This part of the data set asks at which biaxial strain in the (0001) plane the band gap of MgZnTe2 (P3m1) reaches 1.240 eV, within 0.009 eV. The answer comes from calculations with PBEsol in VASP 6.6.1. The data set contains runs for -1.6, -0.8, 0, +0.8 and +1.6 %, and for no other settings.

Starting at 0 %, the calculation gives 1.259 eV.

Too high so far. A second point is needed to find the direction, and the run at -1.6 % gives 1.326 eV.

Drawing a straight line through the last two results puts the target near +0.45 %. The closest setting that can be used is +0.8 %, and it gives 1.216 eV.

The search ends without a match. Of the available settings, 0 % and +0.8 % are neighbours, and their results fall on either side of 1.240 eV. Neither lies within the tolerance. The nearer one is 0 %, at 1.259 eV. Interpolating linearly between them gives about +0.35 % for the target.

Below, the runs described in this section are gathered in one table, kept in the order in which they were made.

| strain (%) | band gap (eV) |
|---|---|
| 0 | 1.259 |
| -1.6 | 1.326 |
| 0.8 | 1.216 |